### Which of the films with (010) faces that contain oxygen has the required ionisation energy

Among 10 films with (010) faces that contain oxygen, we want the one whose ionisation energy lies within 0.1 eV of 7.6 eV. We calculate the ionisation energy for one candidate at a time with PBEsol, using Quantum ESPRESSO.

Earlier calculations give the following values of mean nearest-neighbour distance for the candidates:

| candidate | crystal structure | film | mean nearest-neighbour distance (Å) |
|---|---|---|---|
| ZrTiO4(010) | Pc | 14.9 Å | 1.911 |
| KLaC2O6(010) | C2/m | 10.1 Å | 1.533 |
| SiGeO4(010) | Pc | 10.2 Å | 1.650 |
| BaSr4O5(010) | Immm | 5.2 Å | 2.416 |
| Ti2N2O(010) | Cmc2_1 | 12.0 Å | 1.818 |
| MgV2O6(010) | C2/m | 6.9 Å | 1.718 |
| Li2TiO3(010) | Immm | 5.9 Å | 1.920 |
| TiNbO4(010) | Pnc2 | 9.3 Å | 1.864 |
| Al2SiGeO7(010) | Cm | 3.9 Å | 1.755 |
| Li2AlGaO4(010) | C2/m | 7.1 Å | 1.896 |

For films with (010) faces that contain oxygen, previous results indicate that the ionisation energy mostly falls as the mean nearest-neighbour distance rises: a larger mean nearest-neighbour distance tends to mean a lower ionisation energy. The choice of candidate follows this trend.

The calculation for Li2AlGaO4(010), our first candidate, returns 5.8 eV. To bring the value up toward the target, we try a smaller mean nearest-neighbour distance. SiGeO4(010), at 1.650 Å, gives 8.0 eV. A straight line through the last two results suggests a mean nearest-neighbour distance near 1.695 Å. MgV2O6(010), at 1.718 Å, is the nearest remaining candidate and yields 7.6 eV. That result is within the tolerance, so this crystal is the one sought.